At which strain along [11-20] under uniaxial stress does the transverse strain of Ni3Sn2PCl (R3m) come to 0.4 %, within 0.1 %? I answered this with PET-OMat-S calculations in UPET 0.3.1. Runs can be done at -2, -1, +1 and +2 % and at no other setting.

At +1 %, the first run gave -0.3 %. The current value is too low. A crystal that is stretched in one direction usually shrinks across it, so I chose -2 % as the next setting. It gave 0.6 %. Drawing a straight line through the last two results, I expected the target near -1.3 %. The closest setting I could use was -1 %, which gave 0.3 %. Since this lies within the tolerance, no further runs were needed. The search took three runs in total.

I collect all the runs from this section in the following table, in the order in which they were made.

```
strain (%)  transverse strain (%)
1                            -0.3
-2                            0.6
-1                            0.3
```